Finding a specified mean nearest-neighbour distance among crystals that contain antimony

Which of 15 crystals that contain antimony has a mean nearest-neighbour distance of 2.5263 Å, within 0.0600 Å? We answer this by calculating one candidate at a time with rev-vdW-DF2 in VASP.

Each candidate is listed below with its mean atomic mass, which is known in advance.

```
candidate           mean atomic mass (u)
SiSbCl (P3m1)                       61.8
VGe2Sb (P3m1)                       79.5
BiSbTeSeS (Cm)                     113.9
GaB7Sb4N4 (Pmm2)                    43.0
InBiSb2Te6 (R3m)                   133.3
HgSnSb2Te5 (P3m1)                  133.4
CuSn2SbBr8 (P4mm)                   88.5
SnSb2Te2Se2 (R3m)                  110.8
Si2SbAsTe5 (P3m1)                   99.0
GeBi3SbTe7 (P3m1)                  142.9
B2SbN3 (Amm2)                       30.9
Bi2Sb2O3 (R-3m)                    101.4
InBSbP (R3m)                        69.6
SbTeBr (P-6m2)                     109.8
BiSb5Te3Se4S2 (P1)                 105.4
```

Earlier results for crystals that contain antimony show that those with a higher mean atomic mass mostly have a larger mean nearest-neighbour distance. This guides the choice of the next candidate.

For InBiSb2Te6, the first candidate, the mean nearest-neighbour distance is 3.0494 Å.

We are above the target and go to a lower mean atomic mass: the calculation for Si2SbAsTe5, with a mean atomic mass of 99.0 u, yields 2.9096 Å.

That is too high, so a crystal with a lower mean atomic mass is next: InBSbP, with a mean atomic mass of 69.6 u. It gives 2.2477 Å.

Joining the two latest results by a straight line, we expect the target near a mean atomic mass of 82.0 u. We take VGe2Sb, whose mean atomic mass of 79.5 u is nearest, and obtain 2.5840 Å.

The search ends with VGe2Sb, whose value of 2.5840 Å meets the target of 2.5263 Å, after four runs.